The question here is which strain along a shortest lattice vector under uniaxial stress sets the minimum direct gap of In2SeS (single layer) to 1.54 eV, within 0.02 eV, and we answer it with PBE+D3 calculations in PySCF. The crystal structures come from an earlier relaxation with PBE. Calculations are possible at 0, +1.2, +2.4 and +4.8 % and at no intermediate or further settings.

The first run, at 0 %, gives 1.62 eV. A first result above the target at the outermost setting leaves only one direction open. The search therefore turns to +1.2 % and finds 1.54 eV. The result meets the target within the tolerance, and the search stops after two runs.